We have been working through 11 films that contain sulfur to find one with an electron affinity of 2.088 eV, within 0.100 eV, by calculating the electron affinity of each candidate in turn with SCAN in VASP. Before these calculations, the crystal structures had been relaxed with r2SCAN.

Earlier calculations have already given the band gap for every candidate, and these values are collected in the following table.

```
candidate	crystal structure	film	band gap (eV)
KYS2(11-20)	R-3m	4.1 Å	3.53
SrS(110)	rock salt	8.5 Å	2.71
CdS(110)	zinc blende	12.4 Å	1.86
InAgS2(010)	Pna2_1	12.3 Å	1.40
RbKS3(100)	Cmc2_1	11.0 Å	1.77
Hg3TeS2(11-20)	P3m1	8.8 Å	0.84
CdHgS2(11-20)	R3m	4.1 Å	1.86
MgCd2S3(010)	Imm2	18.4 Å	2.33
Ag2SO4(010)	Fddd	14.2 Å	1.59
TlS(101)	I4/mcm	7.7 Å	1.49
ZrHfS4(100)	I-4m2	7.6 Å	1.07
```

Since earlier work on films that contain sulfur found that a larger band gap usually accompanies a smaller electron affinity, the candidates were chosen with this in mind. The search opened with CdHgS2(11-20), which gave 4.125 eV. That was higher than wanted, so the search continued with KYS2(11-20), which has a larger band gap at 3.53 eV. Its result was 2.050 eV. With this result the sought crystal had been found, and no further candidates were examined.